# Finding the biaxial strain in the (100) plane that gives Ga3AsN2 (I-4m2) a chosen volume per atom

We want the biaxial strain in the (100) plane at which Ga3AsN2 (I-4m2) has a volume per atom of 14.243 Å³, within 0.040 Å³. To find it, runs are made with AM05 in VASP. Runs are possible at -4.5, -3, -1.5 and 0 % and at no other settings.

Starting at 0 %, we obtain 14.533 Å³. The current value is too high. It is known that stretching a crystal usually gives it more volume, so the appropriate next step is -3 %, for which the value is 13.993 Å³. A linear estimate from the last two runs puts the target at roughly -1.6 %. We therefore run at -1.5 %, the closest available setting, and obtain 14.268 Å³. That is close enough to the target to count, and the search ends here.